The question here is at which biaxial strain in the (001) plane the mean nearest-neighbour distance of Rh (fcc) reaches 2.665 Å, within 0.002 Å. We answer it with PET-OMat-S calculations in UPET. The available settings are limited to -1.6, -0.8, 0, +0.8 and +1.6 %.

At 0 %, the first calculation yields 2.708 Å.
Our current value is too high, and stretching a crystal usually moves its atoms apart. The search therefore moves to -0.8 %, which gives 2.686 Å.
A linear estimate from the last two runs points to about -1.56 %. The nearest setting we can use is -1.6 %, and it gives 2.665 Å.
That is within the tolerance, so the search ends here.